Selecting among crystals that contain gallium by minimum direct gap

The aim is to find, among 11 crystals that contain gallium, one whose minimum direct gap equals 1.8 eV within 0.1 eV. Candidates are calculated one at a time with rSCAN, using GPAW.

The mean atomic mass, known beforehand for all candidates, is given in the table below.

| candidate | structure | mean atomic mass (u) |
|---|---|---|
| Al5GaAs6 | Pmm2 | 54.51 |
| LaGaO3 | cubic perovskite | 51.33 |
| AlGa2N3 | I-4m2 | 34.74 |
| GaBP2 | P-4m2 | 35.62 |
| AgGaS2 | I-42d | 60.43 |
| Ga4As3P | P-43m | 66.83 |
| ScGaCu2O4 | P-3m1 | 38.22 |
| GaAuS2 | I-42d | 82.70 |
| GaCuSe2 | I-42d | 72.80 |
| YGaO3 | cubic perovskite | 41.33 |
| GaBP2 | R3m | 35.62 |

For crystals that contain gallium, earlier results indicate that the minimum direct gap is mostly smaller where the mean atomic mass is higher. This trend guides the search.

The calculation begins with ScGaCu2O4 and yields 2.0 eV.

This is above the target, so a crystal with a higher mean atomic mass is next: LaGaO3, with 51.33 u. It gives 4.1 eV.

The result for LaGaO3 does not follow the expected trend and moves away from the target. The mean atomic mass is therefore not the sole influence, and further candidates are calculated. Since the result exceeds the target, the next candidate has a higher mean atomic mass. This is GaAuS2 (82.70 u), which gives 0.3 eV.

Linear estimation from the last two results points to a mean atomic mass of about 70.32 u. We take GaCuSe2, whose mean atomic mass of 72.80 u is the closest available, and obtain 0.5 eV.

The value is too low. We therefore turn to Al5GaAs6, whose mean atomic mass is lower at 54.51 u, and obtain 1.8 eV.

This crystal is therefore the one sought, found after five runs.